# Search for a target band gap among crystals of space group R-3m that contain nitrogen

Using HSE06 in the unnamed code, the band gap of 13 crystals of space group R-3m that contain nitrogen is calculated one candidate at a time until one lies within 0.10 eV of 2.32 eV. The crystal structures were relaxed beforehand with r2SCAN. The mean atomic mass of each candidate is already known and is listed below.

```json
[
  {"candidate": "MgCN2", "mean atomic mass (u)": 16},
  {"candidate": "CdCN2", "mean atomic mass (u)": 38},
  {"candidate": "Sc4AlN5", "mean atomic mass (u)": 28},
  {"candidate": "HfGe5N8", "mean atomic mass (u)": 47},
  {"candidate": "SiGe5N8", "mean atomic mass (u)": 36},
  {"candidate": "Ge5SnN8", "mean atomic mass (u)": 42},
  {"candidate": "LaZrN2", "mean atomic mass (u)": 65},
  {"candidate": "Ge3Sn3N8", "mean atomic mass (u)": 49},
  {"candidate": "Li5NCl2", "mean atomic mass (u)": 15},
  {"candidate": "YZrN2", "mean atomic mass (u)": 52},
  {"candidate": "Zr3Ge3N8", "mean atomic mass (u)": 43},
  {"candidate": "Zr3NbC2N2", "mean atomic mass (u)": 52},
  {"candidate": "LuZrN2", "mean atomic mass (u)": 74}
]
```

Among crystals of space group R-3m that contain nitrogen, a higher mean atomic mass has mostly gone with a smaller band gap in earlier results, and the search uses this as a guide. A first calculation for CdCN2 gives 3.63 eV. The result exceeds the target. The next candidate therefore has a higher mean atomic mass: YZrN2 (52 u), which gives 0.00 eV. A linear estimate from the last two results places the target near a mean atomic mass of 43 u. The closest remaining candidate is Zr3Ge3N8, at 43 u, with 2.29 eV. The crystal matches the target value 2.32 eV within the tolerance, which ends the search.